Mean nearest-neighbour distance of AlGa3SbP3 (Pmm2) as a function of share of Ga replaced by In

The aim is to find the share of Ga replaced by In at which the mean nearest-neighbour distance of AlGa3SbP3 (Pmm2) reaches 2.4251 Å, within 0.0050 Å. This is determined by calculations with r2SCAN in VASP. Runs can be carried out at 0, 16.7, 66.7, 83.3 and 100 % only.

An initial calculation at 83.3 % yields 2.4845 Å. The target has been exceeded. A second point is needed to determine the direction, so a run at 66.7 % follows, giving 2.4748 Å. The change was in the correct direction but insufficient. Continuing to 0 % gives 2.4128 Å. A linear estimate based on the last two results places the target near 13 %. The run is made at the closest available setting, 16.7 %, and yields 2.4262 Å. This result is within the tolerance, and the search ends after four runs.